For Zn3CdHgS5 (R3m) we set out to find the biaxial strain in the (0001) plane at which its density reaches 4.97 g/cm³, within 0.01 g/cm³, by calculation with PET-OMat-S in UPET. Our runs are restricted to -1.6, -0.8, 0, +0.8 and +1.6 %, which means any answer must come from among these points.

The first run, at -1.6 %, gave 5.02 g/cm³. Since stretching a crystal usually lowers its density, and the value found so far was too high, the search shifted to -0.8 %, where the result was 4.97 g/cm³. The result matches the target of 4.97 g/cm³ within the tolerance, and with two runs made the search was finished.